The aim was to find which of 13 crystals that contain hafnium had a formation energy of −1.0303 eV/atom, within 0.0900 eV/atom. The formation energy was calculated with r2SCAN in VASP for one candidate at a time. The table below gives the mean nearest-neighbour distance of every candidate, as known from previous calculations.

```
candidate,mean nearest-neighbour distance (Å)
HfCu (CsCl type),2.782
SrCaHf2O6 (P4/mmm),2.207
HfTaC2 (P2/m),2.256
ZrHfN (Pm),2.237
HfSiO4 (P-4m2),1.860
HfTa2N3 (P-3m1),2.215
HfTi2Pb3O9 (Pmm2),2.030
Hf2SN2 (Immm),2.222
ZrHfTi2S8 (C222),2.440
ZrHf2Ge2O10 (R3m),2.085
Zr2HfTiS4O4 (C2),2.103
Sr3HfPb2O9 (Cmmm),2.215
ZrHfGe2Se8 (C222),2.553
```

Earlier work on crystals that contain hafnium had shown a general tendency for a larger mean nearest-neighbour distance to accompany a higher formation energy, and the search followed this tendency. The first candidate was ZrHfN, whose formation energy came out as −1.4181 eV/atom. Being too low, the result led to the choice of HfTaC2, a crystal with a larger mean nearest-neighbour distance of 2.256 Å, which yielded −0.9954 eV/atom. The crystal was therefore the one sought, and the search concluded.